Finding the biaxial strain in the (0001) plane that gives Zr2Hf2CN3 (R-3m) a chosen mean nearest-neighbour distance

I tried to determine the biaxial strain in the (0001) plane at which Zr2Hf2CN3 (R-3m) reaches a mean nearest-neighbour distance of 2.257 Å, allowing a deviation of 0.002 Å. All runs were done with PET-OMat-S in UPET 0.3.1. Runs were possible only at -1.5, 0, +1.5 and +3 %, so I had to choose from these values.

My first run, at 0 %, gave 2.271 Å. The value so far was too high. Since stretching a crystal usually moves its atoms apart, I moved to -1.5 %, which gave 2.258 Å. Since this lies within the tolerance, I took it as the final result and stopped.